Aim: find the biaxial strain in the (0001) plane at which Zr2HfN3 (P-6m2) has a mean nearest-neighbour distance of 2.269 Å, within 0.001 Å. Method: PBEsol, run in GPAW. No setting other than -0.5, 0, +0.5 and +1 % can be run.

The search begins at 0 %, which gives 2.263 Å. So far the result is too low. It is known that stretching a crystal usually moves its atoms apart. The search therefore moves to +1 %, which gives 2.275 Å. Drawing a straight line through the last two results puts the target near +0.50 %. At +0.5 %, the nearest available, the value is 2.269 Å. That meets the target of 2.269 Å within the tolerance, so no further runs are needed.